Using r2SCAN in the unnamed plane-wave code, we look for the share of As replaced by Sb at which GaB5As6 (Cm) reaches a volume per atom of 15.9 Å³, allowing a deviation of 0.3 Å³. Runs exist for 0, 33.3, 50, 83.3 and 100 % and for no other settings, so the question has to be answered on this grid.

At 0 %, the starting point, the result is 15.0 Å³. Since the first run, made at the end of the range, gave a value that was too low, every setting that could raise it lies on the same side. We take 50 % next and find 17.3 Å³.

A straight line through the last two runs reaches the target at about 20 %. The nearest setting available is 33.3 %, which gives 16.5 Å³. No setting meets the tolerance. The target of 15.9 Å³ falls between the results for the neighbouring settings 0 % and 33.3 %, and there is no setting between these two to try. Of the two, 33.3 % comes closer, giving 16.5 Å³. Interpolating linearly, we would expect the target near 20 %.